The task is to find, among 12 sheets that contain zirconium, a crystal whose ionisation energy is 6.552 eV, allowing a deviation of 0.040 eV. We calculate the candidates one after another with LDA in VASP 6.6.1. It should be mentioned that the crystal structures were taken from an earlier relaxation with PBE+D3(BJ). The following table gives the band gap for every candidate. These values were obtained in earlier calculations.

| candidate | form | band gap (eV) |
|---|---|---|
| ZrSn3Se8 | 2 layers | 0.200 |
| ZrS2 | single layer | 0.970 |
| Zr2PtSnS8 | single layer | 0.822 |
| ZrHfSnSe6 | 2 layers | 0.213 |
| ZrHf3S8 | 2 layers | 0.927 |
| ZrHf2Se3S3 | 2 layers | 0.463 |
| ZrSn3S8 | 2 layers | 0.576 |
| ZrHfSe4 | single layer | 0.293 |
| ZrHfSn2S8 | 2 layers | 1.103 |
| ZrHf2Se6 | 3 layers | 0.196 |
| ZrSnSe3S | single layer | 0.680 |
| ZrSe3 | single layer | 0.219 |

To choose among the candidates, we can draw on earlier results for sheets that contain zirconium. In these, crystals with a larger band gap mostly have a higher ionisation energy.

We begin with ZrHf3S8. Its ionisation energy comes out as 6.483 eV.

Since the value is too low, the next candidate should have a larger band gap. We take ZrS2 (0.970 eV) and find 6.543 eV.

This crystal therefore meets the target of 6.552 eV, and the search is complete. It took two runs.